Take Mg2ZnCl6 (C2/m). Which biaxial strain in the (001) plane gives it a minimum direct gap of 4.507 eV, to within 0.030 eV? We'll find out by running PBE+D3(BJ) in Quantum ESPRESSO. Runs are possible at -2, -1, 0, +1 and +2 %. That's the full list.

First run: -2 %. Result: 5.016 eV. Too high at the extreme setting. So we can drop that end and look only the other way. -1 % is next. The result is 4.910 eV. Draw a straight line through the last two runs. It hits the target at about +2.8 %. The nearest setting we can use is +2 %. There we get 4.513 eV. That is within the tolerance. We stop here.